Calculations with GPAW at the r2SCAN level were carried out candidate by candidate to find which of 12 crystals of space group Pm has a minimum direct gap of 0.87 eV within 0.06 eV. All calculations were carried out on structures that had been relaxed beforehand using rev-vdW-DF2. The previously known mean atomic masses of the candidates are collected in the following table.

<table>
<tr><th>candidate</th><th>mean atomic mass (u)</th></tr>
<tr><td>Ge5Sn3Se5S3</td><td>75.6</td></tr>
<tr><td>Sn4Se3S</td><td>93.0</td></tr>
<tr><td>W4Te7Se</td><td>142.3</td></tr>
<tr><td>GeSnSeS</td><td>75.6</td></tr>
<tr><td>GeSnTeSe</td><td>99.5</td></tr>
<tr><td>Ge3SnTeSe3</td><td>87.6</td></tr>
<tr><td>SnPbSeS</td><td>109.2</td></tr>
<tr><td>Ge4SeS3</td><td>58.2</td></tr>
<tr><td>WSiBi2O8</td><td>63.2</td></tr>
<tr><td>WMo3O12</td><td>41.5</td></tr>
<tr><td>Mo4Te5Se3</td><td>104.9</td></tr>
<tr><td>Pb8Te2Se5S</td><td>146.2</td></tr>
</table>

For crystals of space group Pm, earlier results indicate that the minimum direct gap is mostly smaller where the mean atomic mass is higher. We use this to guide the choice.

For the first candidate, WMo3O12, the calculation gives 2.53 eV. The value lies above the target, and the next candidate, W4Te7Se, has a higher mean atomic mass of 142.3 u. It yields 0.92 eV. As this value agrees with 0.87 eV within the tolerance, this is the crystal sought, and the search ends here.